We vary the strain along [001] under uniaxial stress for SiGe5N8 (Pm). The goal is a minimum direct gap of 3.050 eV, within 0.007 eV. The calculations use r2SCAN in GPAW. Settings in between cannot be run. The allowed settings are -0.75, 0, +0.75 and +1.5 %.

At −0.75 %, the first run gives 3.131 eV. The first run used the setting at one end of the range, and its result was too high. Only settings on one side of it are left. The next run uses 0 %. It gives 3.093 eV. A straight line through the last two runs reaches the target at about +0.85 %. The nearest available setting is +0.75 %. It gives 3.046 eV. The value lies within the tolerance. We stop after three runs.